This search looks for the pressure that gives Zr3Ti2O10 (I4/mmm) a mean nearest-neighbour distance of 2.1559 Å, within 0.0007 Å. Each run is a calculation with MACE-MPA-0 in MACE 0.3.16. Runs were possible at a fixed set of values, namely 0, 1.5, 3 and 4.5 GPa.

At 0 GPa, the first calculation yields 2.1656 Å.

The value stands too high at this point. Because pressure usually brings the atoms closer together, the right move is clear. The search goes to 3 GPa. There it finds 2.1560 Å. That counts as a match for 2.1559 Å. The search stops after two runs.